### Reaching a target volume per atom for MgCrPBr (Pmm2) by varying the share of Br replaced by Cl

To find the share of Br replaced by Cl for which the volume per atom of MgCrPBr (Pmm2) equals 24.29 Å³ within 0.10 Å³, we run a series of PBEsol calculations in VASP 6.6.1. Runs can be carried out at 0, 25, 50, 75 and 100 % but not in between or beyond these settings.

The first run, at 50 %, gives 23.26 Å³. Since the result is too low and the direction is not yet known, a second run at 75 % is needed. It yields 22.73 Å³.

A linear estimate through the two most recent results points to about 1 %. At 0 %, the nearest setting available, we get 24.30 Å³. With the result inside the tolerance around the target of 24.29 Å³, the search is complete.